One candidate at a time, LDA calculations in SIESTA give the longitudinal speed of sound of 11 crystals that contain copper until one reaches 5.23 km/s, within 0.06 km/s.

Already at hand is the mean atomic mass of every candidate:

| candidate | mean atomic mass (u) |
|---|---|
| CdCuO2 (P-4m2) | 52.0 |
| CuAg2Sn (Pmm2) | 99.5 |
| Cu4ICl3 (P-43m) | 60.9 |
| CuIr (P4/mmm) | 127.9 |
| LiCu3O2 (R-3m) | 38.3 |
| CuBr (zinc blende) | 71.7 |
| CuTeCN (P6_3mc) | 54.3 |
| Cu4BrCl3 (P-43m) | 55.1 |
| Zn3CuS4 (P-43m) | 48.5 |
| Li2CuSb (F-43m) | 49.8 |
| TlCuTe2 (I-42d) | 130.8 |

The choice rests on earlier results for crystals that contain copper. There, the longitudinal speed of sound is mostly lower where the mean atomic mass is higher.

1. Starting with CdCuO2 gives 5.10 km/s.
2. Too low. A crystal with a lower mean atomic mass comes next: Zn3CuS4, at 48.5 u. It gives 5.27 km/s.

The search ends with Zn3CuS4, at 5.27 km/s, after two runs.